WMoSe2S2 (Pm): biaxial strain in the (001) plane required for a target minimum direct gap

The minimum direct gap of WMoSe2S2 (Pm) is to be brought to 1.231 eV (tolerance 0.004 eV) by varying the biaxial strain in the (001) plane. Each run uses r2SCAN in VASP 6.6.1. Geometries come from an earlier relaxation with PBE+D3(BJ). The calculations can be done at -1.5, -1, -0.5 and 0 % and at no other settings.

The first calculation, at -0.5 %, yields 1.288 eV. The value is above the target, and the direction is not yet known. Second run at -1 % gives 1.261 eV.

A linear estimate gives about -1.56 %. Run at -1.5 %, nearest possible: 1.232 eV. That meets the target 1.231 eV within tolerance. Search stopped after three runs.

The table gives every run in order of execution.

| strain (%) | minimum direct gap (eV) |
|---|---|
| -0.5 | 1.288 |
| -1 | 1.261 |
| -1.5 | 1.232 |